**Shear strain between [110] and [001] as a control on the minimum direct gap of ZnTe (zinc blende)**

Using PBEsol in the unnamed plane-wave code, we look for the shear strain between [110] and [001] that brings the minimum direct gap of ZnTe (zinc blende) to 1.15 eV, allowing a tolerance of 0.01 eV. It should be kept in mind that the calculations were restricted to 0, +1.5, +3 and +4.5 %.

A first calculation at 0 % gives a value of 1.24 eV. With the extreme setting already giving too high a value, the search can only proceed in one direction. The next run therefore uses +1.5 %, and the value it gives is 1.19 eV. A straight line through the last two runs reaches the target at about +2.7 %. The nearest available setting is +3 %, which gives 1.13 eV. Between the adjacent settings +1.5 % and +3 %, the results enclose the target of 1.15 eV, but each lies outside the tolerance, so no setting qualifies. The closest result, 1.13 eV, comes from +3 %. A linear estimate puts the crossing at about +2.5 %.

The following table summarizes each of the runs described above, in order of execution.

\begin{tabular}{lr}
\hline
strain (\%) & minimum direct gap (eV) \\
\hline
0 & 1.24 \\
1.5 & 1.19 \\
3 & 1.13 \\
\hline
\end{tabular}